Using PET-OMAD-S in UPET, runs at several settings of share of Se replaced by S are made until the lattice parameter c of CdSe (wurtzite) lies within 0.020 Å of 6.918 Å. Runs can be done only at 0, 25, 50, 75 and 100 %.

Run one is made at 50 % and gives 6.870 Å. Too low so far. A second run at 75 %, needed to see the direction, gives 6.796 Å. The straight line through the last two points meets the target near 34 %. Next, then, is 25 %, with 6.951 Å. Neither 25 % nor 50 % gives a result within the tolerance, although the target of 6.918 Å lies between them and no setting exists in between. The nearer one is 25 %, which gives 6.951 Å. Interpolating linearly, the target would be reached at about 35 %.